### Tuning the minimum direct gap of HfTiO4 (P2_12_12) by biaxial strain in the (001) plane

This section asks which biaxial strain in the (001) plane gives HfTiO4 (P2_12_12) a minimum direct gap of 2.610 eV, within 0.005 eV, and answers it with PBE calculations in CP2K. Calculations can be done at -3, -2, -1 and 0 % and at no other setting.

Starting at 0 %, the result is 2.550 eV.
A value that is too low at the outermost setting leaves a single direction open. The search therefore continues with −1 % and obtains 2.607 eV.
With this value the target of 2.610 eV is met, and no further run is needed.